# Control of minimum direct gap in AlB3N4 (Pmm2) by pressure

We seek the pressure for which the calculated minimum direct gap of AlB3N4 (Pmm2) equals 2.60 eV within 0.02 eV. All runs use PBEsol+D3(BJ) in SIESTA. Structural relaxation preceded the calculations and was done with PBE+D3(BJ). For this question, the available settings are 0, 1, 2, 3 and 4 GPa only.

A first calculation at 1 GPa gives 2.70 eV. The value is too high. To learn which way it moves, a second run is made at 3 GPa, and the result is 2.53 eV.

The last two results, joined by a straight line, meet the target at about 2.2 GPa. At 2 GPa, the available setting closest to this, the result is 2.61 eV. The result lies within the tolerance of the target value, and the search stops after three runs.